At which biaxial strain in the (110) plane would the strain normal to the plane of Ba2ZrSnO6 (P4/mmm) come to −0.678 %, within 0.200 %? We answered this with SevenNet-0 runs in SevenNet 0.13.0. Only the settings -2.4, -1.2, +1.2 and +2.4 % were accessible to the calculations.

The first run, at +2.4 %, gave −1.419 %. So far the value had been too low. As a crystal that is stretched in a plane usually gets thinner across it, the search continued at −1.2 %, where the result was 0.807 %.

A straight line through the last two runs reached the target at about +1.2 %. The nearest available setting was +1.2 %, which gave −0.740 %. That result lay close enough to the target of −0.678 %, so no further runs were made.